The aim here is to find, among 9 films that contain arsenic, one with an ionisation energy of 5.72 eV to within 0.02 eV. Each candidate gets its own PBEsol calculation in VASP, one after the other. The table below collects the mean nearest-neighbour distance of each candidate, taken from earlier calculations.

```
candidate	crystal structure	film	mean nearest-neighbour distance (Å)
GaIn3As2P2(010)	Cm	4.2 Å	2.4333
In3AsP2(11-20)	P3m1	8.4 Å	2.5403
Cd2AsCl(11-20)	R3m	6.6 Å	2.5274
AlB4As5(11-20)	R3m	3.5 Å	2.0176
BaAgAs(11-20)	P6_3/mmc	4.6 Å	2.7505
AlGaAsP(11-20)	P3m1	3.9 Å	2.3348
AlGa4As4P(100)	Imm2	4.0 Å	2.3611
Ga5SbAs2P2(010)	Cm	4.0 Å	2.3529
GaIn2As2P(010)	Imm2	8.3 Å	2.5034
```

In earlier results for films that contain arsenic, those with a larger mean nearest-neighbour distance have tended to show a lower ionisation energy, and we use that to choose the next candidate. First up is In3AsP2(11-20), with an ionisation energy of 5.12 eV. That is too low, so we moved to a crystal with a smaller mean nearest-neighbour distance: AlGa4As4P(100), at 2.3611 Å. It gives 5.37 eV. The result is below the target, so the next pick has a smaller mean nearest-neighbour distance. That is AlGaAsP(11-20), with 2.3348 Å, and it gives 5.73 eV. This crystal meets the target of 5.72 eV, which completes the search.